This search looks for a crystal among 11 crystals of space group P6_3 whose formation energy comes to -2.042 eV/atom, to within 0.020 eV/atom. Each is calculated in turn with PBE+U in VASP 6.6.1.

The table lists the known mean atomic mass of each candidate.

\begin{tabular}{lr}
\hline
candidate & mean atomic mass (u) \\
\hline
Li8NiO5F & 14.21 \\
CsVSiO4 & 39.42 \\
Gd3CuGeS7 & 69.36 \\
Cr4GeO7 & 32.72 \\
Mn4GeO7 & 33.70 \\
Mn4BO7 & 28.55 \\
Gd3CuSiS7 & 65.65 \\
Gd3MnGaS7 & 68.40 \\
MnNi3GeO7 & 34.64 \\
Cr3BTeO9 & 31.31 \\
Gd3ZnAlS7 & 65.71 \\
\hline
\end{tabular}

The choice follows a trend seen before in crystals of space group P6_3. A higher mean atomic mass there mostly means a higher formation energy.

Starting point Gd3CuGeS7, result -1.721 eV/atom. The result is above target, so MnNi3GeO7, with a lower mean atomic mass of 34.64 u, is next. It gives -1.606 eV/atom. Against expectation, MnNi3GeO7 lands further from the target. So mean atomic mass is not the only factor. Result too high. Next candidate Li8NiO5F, mean atomic mass 14.21 u, lower than before. Result -2.063 eV/atom. Result too low. Next candidate Mn4BO7, mean atomic mass 28.55 u, higher than before. Result -2.127 eV/atom. The result for Mn4BO7 moved away from the target, against the rule of thumb. Mean atomic mass is not all that counts. Result too low. Next candidate Mn4GeO7, mean atomic mass 33.70 u, higher than before. Result -2.037 eV/atom. This crystal is the one the search was looking for.